Finding the pressure that gives GaAl3N4 (P3m1) a desired volume per atom

At which pressure does the volume per atom of GaAl3N4 (P3m1) come to 10.80 Å³, within a tolerance of 0.01 Å³? To answer this, a series of CHGNet 0.3.0 calculations was run in the chgnet package. Calculations are available only at 0, 1.5, 3 and 4.5 GPa, so the answer can be given only in terms of these settings.

The search begins at 0 GPa, where the calculation yields 10.88 Å³. The value obtained so far is too high, and since pressure lowers the volume per atom, the next run was placed at 3 GPa, which gave 10.73 Å³. A linear estimate from the two latest runs gives about 1.6 GPa for the target, and the nearest available setting, 1.5 GPa, produces 10.80 Å³. Since this agrees with the target of 10.80 Å³ within the tolerance, no further runs are needed.